# Selecting from crystals that contain yttrium by target band gap

Among 10 crystals that contain yttrium, the task is to find a crystal whose band gap is 0.86 eV to within 0.20 eV. The band gap is calculated with LDA, in GPAW 26.7.0, candidate by candidate. The crystal structures had been relaxed beforehand with PBEsol. The mean atomic mass of each candidate is already known and is listed below.

```
candidate  structure  mean atomic mass (u)
YTaSe4         P-4m2                  97.6
YScAl2O6         R32                  28.4
YScO3            R-3                  36.4
YIn5N6          P2/m                  62.3
YScAlN3         Imm2                  33.8
YScGaN3         Imm2                  40.9
Y2CuO4        I4/mmm                  43.6
YScInN3         P2/m                  48.5
YSc3In2N6       Pmmm                  44.8
YAl4Ga3N8         Pm                  32.4
```

Among crystals that contain yttrium, a higher mean atomic mass has mostly gone with a smaller band gap in earlier results. The choice follows this.

First comes YScAl2O6. Its band gap is 3.99 eV. Above target. Next is YIn5N6, whose mean atomic mass is higher, at 62.3 u. It returns 0.00 eV. The straight line through the two latest results meets the target at a mean atomic mass near 55.0 u. The next candidate, YScInN3 (48.5 u), returns 1.02 eV. The search ends with this crystal, which meets the target after three runs.